Tuning the density of Mo3Si (Pm-3n) by biaxial strain in the (110) plane

For Mo3Si (Pm-3n), the biaxial strain in the (110) plane is sought at which the density equals 9.211 g/cm³ to within 0.020 g/cm³. The calculations employ PBE and were run in GPAW. Runs are possible at -3, -2, -1 and 0 % and at no other settings.

The initial run was made at 0 % and produced 8.901 g/cm³. It is established that stretching a crystal usually lowers its density. Given that the value so far is too low, the next setting to examine is −1 %, and its result is 9.006 g/cm³. On a straight-line estimate through the last two results, the target lies at about −3.0 %. The next run was therefore made at −3 %, the nearest possible setting, and gave 9.214 g/cm³. This value agrees with the target of 9.211 g/cm³ within the tolerance, and the search ends here.

For reference, all runs reported so far are summarised in the table below, in order of execution.

```
strain (%),density (g/cm³)
0,8.901
-1,9.006
-3,9.214
```